This entry determines the pressure at which TaSbCl8 (Cmmm) attains a lattice parameter b of 9.38 Å, within a tolerance of 0.02 Å. The calculations use PBE+D3(BJ) and were run in VASP 6.6.1. It should be understood that results can be obtained solely at 0, 0.5, 1, 1.5 and 2 GPa.

The first run, at 0 GPa, gives 9.96 Å. At this stage the result is too high. It is known that pressure usually shortens the lattice parameters, and the search therefore moves to 0.5 GPa, where the value is 9.74 Å. Drawing a straight line through the two most recent results, one expects the target at roughly 1.32 GPa. At 1.5 GPa, the nearest setting to this, the value is 9.43 Å. The previous step was in the correct direction but insufficient. Continuing to 2 GPa gives 9.32 Å. Although the target of 9.38 Å is enclosed by the results for 1.5 GPa and 2 GPa, two neighbouring settings, both miss the tolerance. The best available setting is therefore 1.5 GPa, with 9.43 Å. By linear interpolation, the target would be reached at about 1.73 GPa.